## Finding a crystal with a chosen shear modulus among crystals that contain aluminium

We have 13 crystals that contain aluminium. We want one with a shear modulus of 101.50 GPa, give or take 4.00 GPa. Each candidate is calculated in turn, using PET-OMAD-S in UPET 0.3.1. Each candidate's formation energy is known from earlier calculations. The table lists them.

```
candidate            formation energy (eV/atom)
NaLiAl2Se4 (P4/mmm)                     -0.7151
Ti3V3Al2C4 (P3m1)                       -0.7320
AlGa2In2Sb5 (R3m)                       -0.0857
AlIn6Sb7 (I-4m2)                        -0.0769
NbAl2Ru3 (P-3m1)                        -0.6580
Y2AlGa3N6 (Cm)                          -0.9903
AlB5N6 (P3m1)                           -1.1647
ScAlN2 (P3m1)                           -1.5459
Al3In2Sb2N3 (Cm)                        -0.2062
Li2Al3AgTe6 (P31m)                      -0.4604
ScAl3N4 (Cm)                            -1.5052
Al2Ga3BP6 (Cm)                          -0.3870
Al4AsP3 (Amm2)                          -0.5298
```

Among crystals that contain aluminium, a higher formation energy mostly goes with a lower shear modulus. This guides our choice.

Our first calculation is for Al3In2Sb2N3. It gives 34.14 GPa. With the result below the target, the search moved to Ti3V3Al2C4, whose formation energy is lower at -0.7320 eV/atom, and obtained 123.22 GPa. A linear estimate gives a formation energy of about -0.6038 eV/atom. We choose NbAl2Ru3, whose formation energy of -0.6580 eV/atom is the closest remaining. The calculation gives 111.34 GPa. Since the value exceeds the target, the next candidate should have a higher formation energy. This is Al4AsP3, at -0.5298 eV/atom, which yields 40.35 GPa. After four runs, the search stops here. The results so far and the search rule point to a formation energy between -0.6580 eV/atom and -0.5298 eV/atom. None of the untried candidates has a value in that range. The closest result was that of NbAl2Ru3, at 111.34 GPa.